The question addressed here is at which biaxial strain in the (0001) plane the in-plane stress of Ta2C (CdI2 type) comes to 6.72 GPa, allowing a deviation of 1.00 GPa. Calculations with PBEsol, run in VASP, are used to answer it. The settings available for runs are -2.4, -1.2, +1.2 and +2.4 %, and each run uses exactly one of them.

The first run, at −1.2 %, gives −7.25 GPa.
The result up to here was too low. Given that more stretching needs more tensile stress, the appropriate next setting was +2.4 %, and it gave 12.61 GPa.
A linear estimate from the last two runs places the target near +1.3 %, so the next run is made at the nearest available setting, +1.2 %. It yields 6.67 GPa.
This meets the target of 6.72 GPa within the tolerance, and the search stopped after three runs in total.